The aim is to find, among 8 crystals of three elements, a crystal whose band gap equals 1.96 eV to within 0.10 eV. Candidates are evaluated successively by PW91 calculations with VASP.

The table below lists the previously known mean atomic mass of each candidate.

```
candidate,mean atomic mass (u)
NaGaS2 (I-42d),39.2
W2MoGe6 (C222),99.9
Ni4SiGe (P-6m2),55.9
TiAl8Co4 (I4/mmm),38.4
Si3SnO8 (P2/m),27.6
Ta2InC (P6_3/mmc),122.2
Mg2SnO4 (spinel),33.0
LuTaO4 (P-4m2),70.0
```

Among crystals of three elements, previous calculations indicate that a higher mean atomic mass generally accompanies a smaller band gap, and the selection is made accordingly. We begin with Ni4SiGe, for which the band gap comes out as 0.00 eV. This result is too low, so a crystal with a lower mean atomic mass is chosen next: Si3SnO8, with a mean atomic mass of 27.6 u. It gives 2.76 eV. A straight line through the last two results places the target at a mean atomic mass of about 35.8 u. Among the remaining candidates, TiAl8Co4 (38.4 u) comes closest and gives 0.00 eV. From a straight line through the last two results, a mean atomic mass of about 30.7 u is expected to meet the target. The remaining candidate nearest to this is Mg2SnO4, at 33.0 u, giving 1.92 eV. With this result, the desired crystal has been found after four runs in total.